Calculations with r2SCAN in the unnamed code are used to find which of 13 films with (110) faces that contain nickel has a work function of 4.89 eV to within 0.03 eV, treating one candidate at a time. Earlier calculations provide the mean nearest-neighbour distance for every candidate. These values are given in the following table.

```
candidate,crystal structure,film,mean nearest-neighbour distance (Å)
In2Ni3Bi2(110),C2/m,7.9 Å,2.5628
Al2Ni3Sn(110),–,"12 Å, Sn at the surface",2.4635
Al6Ni5Ru5Ge4(110),–,"10 Å, Ge at the surface",2.4998
Al2CoNi(110),P4/mmm,9.9 Å,2.4200
Al2NiRu(110),–,"10 Å, Al at the surface",2.4889
Al2NiCu(110),P4/mmm,6.1 Å,2.4695
NiCuAgSn(110),F-43m,4.4 Å,2.5820
TiNiGe2(110),Pmn2_1,9.8 Å,2.4205
NiW(110),P4/mmm,9.4 Å,2.5493
NiPtSi2(110),Pmc2_1,8.8 Å,2.2965
Al3NiRu(110),I4mm,4.3 Å,2.4487
NiSi2(110),fluorite,9.6 Å,2.2986
NiGe(110),Pnma,8.7 Å,2.2856
```

The choice of the next candidate is guided by earlier results for films with (110) faces that contain nickel, in which a larger mean nearest-neighbour distance is mostly accompanied by a smaller work function.

The first candidate is Al3NiRu(110), with a calculated work function of 4.67 eV. The result lies below the target. Moving to a smaller mean nearest-neighbour distance, the next candidate is Al2CoNi(110) (2.4200 Å), which gives 4.88 eV. This crystal is therefore the one sought, and the search ends here.